### Searching films that contain tungsten for a chosen density of states near the Fermi level

To find which of 13 films that contain tungsten reached a density of states near the Fermi level of 0.635 states/eV per atom, within 0.010 states/eV per atom, candidates were calculated singly with r2SCAN in VASP 6.6.1.

Earlier calculations had already given the mean nearest-neighbour distance of each candidate, as listed below.

\begin{tabular}{lrrr}
\hline
candidate & crystal structure & film & mean nearest-neighbour distance (Å) \\
\hline
HfWC(11-20) & P3m1 & 4.6 Å & 2.10 \\
WMoN2(11-20) & P-6m2 & 7.1 Å & 2.11 \\
WMoSi4(110) & P4/mmm & 9.0 Å & 2.53 \\
VWSi4(100) & Cmmm & 11.2 Å & 2.52 \\
WP(001) & Pnma & 6.2 Å & 2.45 \\
Ti2WMoC4(010) & C2/m & 7.6 Å & 2.08 \\
NbW4(110) & I4/mmm & 9.0 Å & 2.68 \\
WMoSi3Ge(010) & Amm2 & 9.1 Å & 2.53 \\
W3Mo4(110) & C2/m & 8.6 Å & 2.61 \\
VWSi2Ge2(110) & P4/mmm & 9.1 Å & 2.54 \\
AgW3(010) & Immm & 6.6 Å & 2.69 \\
W2MoSi6(100) & Fmmm & 4.5 Å & 2.53 \\
Ti2NbWO8(001) & Immm & 3.4 Å & 1.92 \\
\hline
\end{tabular}

Among films that contain tungsten, a larger mean nearest-neighbour distance had mostly gone together with a higher density of states near the Fermi level in earlier results. The search made use of this.

First came Ti2NbWO8(001), and its density of states near the Fermi level turned out to be 0.506 states/eV per atom.

That was too low, so the next candidate had a larger mean nearest-neighbour distance: WMoN2(11-20), with 2.11 Å. It gave 0.531 states/eV per atom.

The result fell short, so a crystal with a larger mean nearest-neighbour distance came next. WP(001), at 2.45 Å, gave 0.789 states/eV per atom.

That was where the search stopped. Both the earlier results and the guiding rule pointed to a mean nearest-neighbour distance between 2.11 Å and 2.45 Å, but none of the remaining candidates sat in that window. WMoN2(11-20) had come closest, at 0.531 states/eV per atom.